**Finding the share of As replaced by P that gives GaAlAs2 (Cm) its target effective hole mass**

At which share of As replaced by P does the effective hole mass of GaAlAs2 (Cm) hit 0.208 mₑ, within 0.004 mₑ? We find out by running PBEsol calculations in VASP. The choice is restricted to the settings we can actually run, which are 0, 33.3, 66.7, 83.3 and 100 %.

First up is 100 %, giving 0.272 mₑ.

Run one was already at the end of the range, and the value was too high. That leaves one direction to go, so the next run used 83.3 %. Result: 0.255 mₑ.

A linear estimate from the last two points puts the target near 37 %, so we run the closest setting, 33.3 %, and get 0.208 mₑ.

That is inside the tolerance, so the search stops here after three runs.